The question is which biaxial strain in the (0001) plane gives Se (P3_121) a density of 5.516 g/cm³, within a tolerance of 0.008 g/cm³. Each step is a calculation with revPBE+D3(BJ), carried out in SIESTA 5.4.2. Runs are available at -2.25, -1.5, -0.75 and 0 % and at no other settings.

To begin with, a run at 0 % gives 5.459 g/cm³. So far the result is too low. Physics offers a guide here: stretching a crystal usually lowers its density. Following that hint, the next run uses -1.5 % and yields 5.572 g/cm³. A linear estimate from the last two runs points to roughly -0.76 %, so the next run uses the nearest available setting, -0.75 %, and yields 5.514 g/cm³. This is within the tolerance of the target value, so no further runs are needed.